## Finding the biaxial strain in the (001) plane that gives Sr2HfTiO6 (Amm2) a chosen band gap

This section follows a search for the biaxial strain in the (001) plane at which the band gap of Sr2HfTiO6 (Amm2) equals 2.900 eV within 0.010 eV, using PBE in Quantum ESPRESSO 7.5. Runs exist for -2, -1, 0, +1 and +2 % and for no other settings, so the question has to be answered on this grid.

The first run, at -1 %, gives 2.873 eV. The result is too low, but from one point we cannot yet see the direction. A second run at +1 % gives 2.753 eV. The direction was wrong, and we switch to -2 %, on the other side. There the value is 2.943 eV. The search therefore ends without a setting that reaches the target within the tolerance. The results for -2 % and -1 %, which sit next to each other in the range, bracket the target of 2.900 eV, but both lie outside the tolerance. The best we can report is -1 %, with 2.873 eV, and a linear interpolation places the target at roughly -1.4 %.